We look for a volume per atom of 12.038 Å³, within 0.300 Å³, among 9 crystals of space group I4/mmm that contain platinum, calculating one candidate at a time with PBEsol in GPAW 26.7.0. The mean atomic mass of every candidate is already known:

```
candidate	mean atomic mass (u)
Li2PtH4	30.4
Cu2Pt2TeS3	92.6
Na2PtH4	35.0
K2PtH4	39.6
Fe2NiPt	91.4
PtBi2	204.3
Fe2NiPt5	143.2
LaPt2B2C	93.8
Rb2PtH4	52.9
```

For crystals of space group I4/mmm that contain platinum, earlier results suggest that the volume per atom is mostly larger when the mean atomic mass is higher. We let this guide the search. First comes LaPt2B2C: 13.252 Å³. Too high. We pick a crystal with a lower mean atomic mass, Fe2NiPt (91.4 u), and get 12.213 Å³. That matches 12.038 Å³ closely enough, and we have found our crystal.